A wanted isotopically pure lattice thermal conductivity at 300 K among crystals that contain cadmium: search notes

I go through 11 crystals that contain cadmium one by one, calculating the isotopically pure lattice thermal conductivity at 300 K with PET-OMat-S in UPET 0.3.1, until one is within 0.4 W/(m K) of 4.5 W/(m K).

For each candidate the Debye temperature is already known from earlier calculations, as follows.

<table>
<tr><th>candidate</th><th>structure</th><th>elastic Debye temperature (K)</th></tr>
<tr><td>Mg2ZnCdSe4</td><td>P3m1</td><td>227</td></tr>
<tr><td>Mg2ZnCdS4</td><td>P3m1</td><td>299</td></tr>
<tr><td>CdSe</td><td>zinc blende</td><td>185</td></tr>
<tr><td>MgCd5Te4Se2</td><td>P3m1</td><td>166</td></tr>
<tr><td>CdP2O6</td><td>P-31m</td><td>611</td></tr>
<tr><td>CdHgS2</td><td>P3m1</td><td>187</td></tr>
<tr><td>ZnCd3Te2Se2</td><td>P3m1</td><td>182</td></tr>
<tr><td>Mg2ZnCdO4</td><td>P3m1</td><td>410</td></tr>
<tr><td>CdPbP2</td><td>I-42d</td><td>212</td></tr>
<tr><td>Cd2SeS</td><td>P3m1</td><td>198</td></tr>
<tr><td>Mg2ZnCdTe4</td><td>P3m1</td><td>181</td></tr>
</table>

Among crystals that contain cadmium, a higher Debye temperature has mostly gone with a higher isotopically pure lattice thermal conductivity at 300 K in earlier results, so I let the Debye temperature guide my choice. Run 1 is Cd2SeS, giving 9.7 W/(m K). That is above the target. I move to a lower Debye temperature and take MgCd5Te4Se2 (166 K), which gives 3.2 W/(m K). The linear estimate from the last two results is a Debye temperature of roughly 172 K. The closest remaining candidate is Mg2ZnCdTe4, at 181 K. Result: 4.2 W/(m K). This is the crystal sought. Search finished after three runs.